For Bi2S3 (single layer), which biaxial strain in its plane brings the mean nearest-neighbour distance to 2.8274 Å, within 0.0020 Å? We calculate it with PBE, using Quantum ESPRESSO 7.5. Only 0, +1.2, +2.4 and +3.6 % are possible settings for a run here.

Run one, at 0 %: 2.7967 Å. The value so far is too low. Since stretching a crystal usually moves its atoms apart, the next setting to try is +2.4 %, and it gives 2.8170 Å. The linear estimate from the last two runs is about +3.6 %. The nearest setting we can use is +3.6 %: 2.8277 Å. That lands within the tolerance around the target 2.8274 Å, and we stop.